### Search among sheets that contain tin for a given minimum direct gap

To find which of 11 sheets that contain tin has a minimum direct gap of 4.4 eV within 0.1 eV, I calculated the candidates one by one using VASP at the r2SCAN+D3(BJ) level.

The table below lists the mean nearest-neighbour distance of each candidate, taken from earlier calculations.

```
candidate,form,mean nearest-neighbour distance (Å)
ZnSnTe2,"turned 180°, Te over Te",2.707
ZnSn5O6,2 layers,2.124
Sn4TeSe4S3,single layer,2.656
Zr2PtSnS8,single layer,2.470
SnF4,3 layers,1.951
ZrSn2S6,single layer,2.561
SnO2,single layer,2.095
GeSn3Se8,single layer,2.646
W2SnSe2S4,single layer,2.463
ZrHfSn2S8,2 layers,2.539
HfSn2Se5S,single layer,2.652
```

Earlier results show a tendency among sheets that contain tin: a larger mean nearest-neighbour distance mostly goes with a smaller minimum direct gap. This served as a guide for the choice.

I began with ZrHfSn2S8, which gave 1.8 eV.

As the result was below the target, the next candidate needed a smaller mean nearest-neighbour distance. SnF4, with 1.951 Å, gave 4.4 eV.

That places the crystal within the tolerance, and the search among the candidates ended there.